Using ABINIT with PBE+D3(BJ), we search for the pressure at which the minimum direct gap of LiInPCl (R3m) equals 1.52 eV, allowing 0.01 eV. Runs can be performed at 0, 2, 4 and 8 GPa, but not at any intermediate setting.

A first run at 2 GPa gives 1.45 eV. This is too low, and one run does not show which way to go, so we try 8 GPa, which gives 1.34 eV.

The last two runs suggest, on a straight line, a setting of about -1.8 GPa. We use 0 GPa and get 1.52 eV. This lies within the tolerance, which completes the search.